The minimum optical phonon frequency of ZnCO3 (R-3c) should come to 142.73 cm⁻¹, within 0.60 cm⁻¹. I search over the pressure, with PBEsol in VASP 6.6.1. My choice is limited to 0, 5, 10, 15 and 20 GPa.

At 0 GPa the result is 149.83 cm⁻¹. I started at one end of the available settings and the value was too high. Every remaining setting lies on one side. With 5 GPa the value is 148.86 cm⁻¹. The last step went the right way, only not far enough. At 15 GPa the result is 143.06 cm⁻¹. That meets the target of 142.73 cm⁻¹, and I end the search.